The target is a volume per atom of 27.73 Å³ for MnHgSe2 (Cm), within 0.01 Å³. The corresponding strain along [001] under uniaxial stress is located by a sequence of PBE calculations in the unnamed code. Calculations can be carried out only at 0, +1, +2 and +3 %.

A first calculation at +3 % gives 27.80 Å³.

The current value is too high. It is known that stretching a crystal usually gives it more volume. The search therefore moves to +2 %, which yields 27.73 Å³.

This run satisfies the target of 27.73 Å³: +2 % gives 27.73 Å³. The search required two runs.